**Hunting for a particular minimum direct gap among crystals of three elements**

Calculations with HSE06@PBE in GPAW, made one candidate at a time, are used to find which of 9 crystals of three elements reaches a minimum direct gap of 5.67 eV, within 0.20 eV. Each structure had first been relaxed with PBEsol, a separate method from that used for the calculations themselves. What we do know beforehand is the mean atomic mass of every candidate, as follows.

| candidate | structure | mean atomic mass (u) |
|---|---|---|
| Mg3NF3 | Pm-3m | 21 |
| Zn4Se3S | Cm | 66 |
| Ge2SnTe3 | Cm | 108 |
| Cd4HgSe5 | Cm | 105 |
| CaSO4 | F-43m | 23 |
| AlB3N4 | P3m1 | 14 |
| KAsO2 | R-3m | 37 |
| Mg5ZnSe6 | Cmmm | 55 |
| Al2GaAs3 | I-4m2 | 58 |

The choice is guided by what earlier results show for crystals of three elements: those with a higher mean atomic mass mostly have a smaller minimum direct gap.

For KAsO2, the first crystal calculated, the minimum direct gap is 2.91 eV. The result falls short, pointing to a crystal with a lower mean atomic mass. We take AlB3N4, at 14 u, and obtain 6.50 eV. A linear estimate from the two latest results places the target at about 19 u in mean atomic mass. Mg3NF3, at 21 u, is the closest remaining candidate, giving 5.20 eV. The search ends here without a match. Judging by the results so far and the rule that steered the search, the crystal we are after should have a mean atomic mass between 14 u and 21 u, yet none of the candidates still untried falls in that window. The nearest result came from Mg3NF3, at 5.20 eV.